Selecting crystals of space group P-6m2 by density

We calculate the density of 11 crystals of space group P-6m2 one after the other with r2SCAN in VASP, until a value lies within 0.500 g/cm³ of 8.951 g/cm³. The mean atomic mass of each candidate is already known and listed below.

```json
[
  {"candidate": "TiNbIr6", "mean atomic mass (u)": 161.8},
  {"candidate": "TiTa2Nb2N5", "mean atomic mass (u)": 66.6},
  {"candidate": "TaNbCo6", "mean atomic mass (u)": 78.4},
  {"candidate": "Nb2CrN3", "mean atomic mass (u)": 46.6},
  {"candidate": "Li6CO", "mean atomic mass (u)": 8.7},
  {"candidate": "La2TiS2N2", "mean atomic mass (u)": 59.7},
  {"candidate": "Cu7Rh", "mean atomic mass (u)": 68.5},
  {"candidate": "Cu3Ag3Sn2", "mean atomic mass (u)": 94.0},
  {"candidate": "CsAl2AgO4", "mean atomic mass (u)": 44.8},
  {"candidate": "Y4SbAsS3", "mean atomic mass (u)": 72.1},
  {"candidate": "Pt8SiGe3", "mean atomic mass (u)": 150.6}
]
```

For crystals of space group P-6m2, earlier results indicate that the density is mostly higher where the mean atomic mass is higher. The choice of candidates follows this trend.

Candidate 1, La2TiS2N2, yields 5.199 g/cm³.

That is too low, so a crystal with a higher mean atomic mass comes next: Cu3Ag3Sn2, with a mean atomic mass of 94.0 u. It gives 9.405 g/cm³.

With this result the crystal in question is found, after two runs.